### The biaxial strain in the (001) plane at which Ni5Pd3 (I4/mmm) reaches a given in-plane stress

At which biaxial strain in the (001) plane does the in-plane stress of Ni5Pd3 (I4/mmm) reach 1.97 GPa, within 0.20 GPa? Calculations with PBE in VASP answer this. Calculations are available only at the following settings: -1, -0.5, +0.5 and +1 %.

The first run, at +0.5 %, gives 1.01 GPa. The value so far is too low. Since more stretching needs more tensile stress, the next setting lies on the side that corrects this, and it is +1 %. It gives 1.91 GPa. This is close enough to the target, and no further run is needed.